### The effective hole mass across crystals that contain sulfur and the search for a chosen value

Calculations with PBE+D4 in CP2K 2026.2 are used to search 9 crystals that contain sulfur for one whose effective hole mass comes to 0.18 mₑ, allowing a deviation of 0.01 mₑ, with one candidate calculated at a time. Structural relaxation had been performed earlier with PBEsol, and the resulting crystal structures were used as they were.

The table below gives the minimum direct gap of the candidates, taken from earlier calculations.

| candidate | minimum direct gap (eV) |
|---|---|
| Al2Cu2SeS3 (C2) | 1.46 |
| ZnHgS2 (P3m1) | 0.30 |
| MgCd4Se4S (Imm2) | 0.94 |
| Mg3Zn5SeS7 (P3m1) | 1.73 |
| BiSbS3 (Cc) | 1.00 |
| ZnGa2S4 (I-4) | 2.41 |
| Cd6TeSe2S3 (Cm) | 0.51 |
| Zn4TeSe2S (Pm) | 0.81 |
| Zn5SeS4 (R3m) | 1.63 |

Previous results for crystals that contain sulfur suggest a common trend: where the minimum direct gap is larger, the effective hole mass is mostly larger as well, and the search draws on this.

The first candidate is MgCd4Se4S, and its effective hole mass is calculated to be 0.26 mₑ.

With the value too high, the next choice is Cd6TeSe2S3, which has a smaller minimum direct gap of 0.51 eV and gives 0.25 mₑ.

The result lies above the target, so the next candidate should have a smaller minimum direct gap. This is ZnHgS2, whose minimum direct gap is 0.30 eV, and it yields 0.17 mₑ.

It follows that this is the crystal being looked for, found after three runs.